## Reaching a chosen in-plane stress in NiPd2PtSi4 (Pm) by adjusting biaxial strain in the (001) plane

We want to find the biaxial strain in the (001) plane at which NiPd2PtSi4 (Pm) attains an in-plane stress of 1.7 GPa, to within 0.4 GPa. This is done with a series of calculations using PBEsol in VASP 6.6.1. The calculations, however, can only be carried out at -1.5, -0.75, +0.75 and +1.5 %, and at no other settings.

At -0.75 %, the initial run gives a value of -2.0 GPa. The result up to this point is too low. It is known that more stretching needs more tensile stress, so the setting has to be shifted accordingly, and with +0.75 % the calculation gives 1.9 GPa. With this result inside the tolerance, the search stops, having taken two runs in total.